Locating the biaxial strain in the (010) plane that yields a desired mean nearest-neighbour distance for HfTiSi2O8 (Pmmm)

This section locates the biaxial strain in the (010) plane at which the calculated mean nearest-neighbour distance of HfTiSi2O8 (Pmmm) equals 1.8032 Å, within 0.0020 Å. All runs use r2SCAN in VASP 6.6.1. Only the settings -4.5, -3, -1.5 and 0 % are admissible for the calculations.

At 0 %, the initial calculation yields 1.8497 Å. -3 % is chosen next because the value is too high and stretching a crystal usually moves its atoms apart. This run gives 1.8180 Å. A linear estimate from the last two points places the target near -4.4 %. We run the closest setting, -4.5 %, and obtain 1.8023 Å. This value falls inside the tolerance, which concludes the search.